Calculations with PBE in the unnamed plane-wave code are used to locate the strain along [100] under uniaxial stress at which the mean nearest-neighbour distance of BaSrTi2O6 (P4mm) reaches 2.086 Å to within 0.001 Å. Runs are limited to -1.2, 0, +1.2 and +2.4 %, and no intermediate settings are available.

We begin at 0 %, which gives 2.076 Å. Physically, stretching a crystal usually moves its atoms apart. As the value so far is too low, the next run was made with +1.2 %, which yields 2.081 Å. The last two results define a straight line that meets the target at about +2.4 %. At +2.4 %, the nearest setting available, the value is 2.085 Å. At +2.4 % we obtain 2.085 Å, which meets the target. In total, three runs were needed.

A summary of these runs, in the order in which they were performed, is given in the following table.

```
strain (%)  mean nearest-neighbour distance (Å)
0                                         2.076
1.2                                       2.081
2.4                                       2.085
```